Runs with PBEsol in the unnamed code are used to find the biaxial strain in the (0001) plane at which NiPdO2 (R-3m) reaches a mean nearest-neighbour distance of 1.9309 Å. A deviation of up to 0.0004 Å is accepted. Calculations are available only at -1, -0.5, 0, +0.5 and +1 %.

The search starts at 0 %. The result is 1.9325 Å.

A result that is too high calls for a change of setting. The change is chosen because stretching a crystal usually moves its atoms apart. −0.5 % is taken next. It yields 1.9307 Å.

This is within the tolerance. The search ends here.